### Selection by band gap among crystals that contain tellurium

Among 15 crystals that contain tellurium, a crystal with a band gap of 1.063 eV is sought, within a tolerance of 0.100 eV. Each candidate is calculated in turn, with mBJ in VASP. The structures used here are those obtained from a relaxation with LDA.

The candidates and their known values of the mean atomic mass are listed below.

<table>
<tr><th>candidate</th><th>structure</th><th>mean atomic mass (u)</th></tr>
<tr><td>SnPbTeS</td><td>R3m</td><td>121.4</td></tr>
<tr><td>In2Te3</td><td>Cc</td><td>122.5</td></tr>
<tr><td>CdHg2Te3</td><td>C222</td><td>149.4</td></tr>
<tr><td>Ga2Te3</td><td>Cc</td><td>104.4</td></tr>
<tr><td>GeSb2Te2Se2</td><td>Imm2</td><td>104.2</td></tr>
<tr><td>LiAlTe2</td><td>R-3m</td><td>72.3</td></tr>
<tr><td>Mg3Te2Se</td><td>P3m1</td><td>67.8</td></tr>
<tr><td>Cs2Zn3TeN2</td><td>P6/mmm</td><td>77.2</td></tr>
<tr><td>Al2Te3</td><td>Cc</td><td>87.4</td></tr>
<tr><td>HgPbTeS</td><td>R3m</td><td>141.9</td></tr>
<tr><td>Li2TeO3</td><td>Cc</td><td>31.6</td></tr>
<tr><td>Zn3Te2Se</td><td>P3m1</td><td>88.4</td></tr>
<tr><td>Sn2Pb2Te2SeS</td><td>P4/mmm</td><td>127.3</td></tr>
<tr><td>SnPbTeS</td><td>P4/mmm</td><td>121.4</td></tr>
<tr><td>GeTe2</td><td>P3_221</td><td>109.3</td></tr>
</table>

For crystals that contain tellurium, previous results indicate that the band gap is mostly smaller when the mean atomic mass is higher. This is used to order the candidates.

The first calculation, for GeTe2, yielded 0.000 eV.

As the value is too low, the search moved to a lower mean atomic mass, choosing Cs2Zn3TeN2 (77.2 u). The calculation gave 1.883 eV.

The straight line through the two latest results met the target at a mean atomic mass of about 91.2 u, and Zn3Te2Se, at 88.4 u, was the nearest candidate left. It gave 1.980 eV.

The rule of thumb did not hold for Zn3Te2Se, whose result lies further from the target. The mean atomic mass alone is not decisive, so the search proceeds. As the value is too high, the search moved to a higher mean atomic mass, choosing Ga2Te3 (104.4 u). The calculation gave 1.098 eV.

The result matches the target of 1.063 eV, so this is the crystal that was looked for. The search took four runs.